## Target band gap among crystals of three elements

Which of 13 crystals of three elements has a band gap of 5.205 eV, within 0.200 eV? Candidates are calculated one at a time with HSE06 in VASP. Crystal structures come from a prior relaxation with PBE. The mean atomic mass is available for all candidates beforehand:

| candidate | structure | mean atomic mass (u) |
|---|---|---|
| ScInN2 | R-3m | 46.95 |
| PtSn3S8 | R-3m | 67.31 |
| CaCO3 | R3m | 20.02 |
| Ba2In2O5 | Ima2 | 64.92 |
| Li2ZnO2 | P2_1/c | 22.25 |
| Na3BiSe3 | P2_13 | 73.55 |
| TiWTe8 | P422 | 125.25 |
| YAl3N4 | Cmmm | 28.23 |
| CdSiN2 | P-6m2 | 42.13 |
| CrAl3O6 | R3 | 22.89 |
| K3PS4 | I-42m | 34.56 |
| ZrSiO4 | P-3m1 | 30.55 |
| Sc2CdS4 | spinel | 47.22 |

Among crystals of three elements, earlier results show that a higher mean atomic mass mostly goes with a smaller band gap. This guides the choice of candidates.

The search starts with PtSn3S8, whose band gap comes out as 1.889 eV. Too low. A candidate with a lower mean atomic mass is next, CaCO3 (20.02 u), which gives 6.176 eV. The linear estimate from the last two results is a mean atomic mass of about 30.73 u. The closest candidate left is ZrSiO4, at 30.55 u, which gives 5.338 eV. This crystal is the one sought, and the search ends.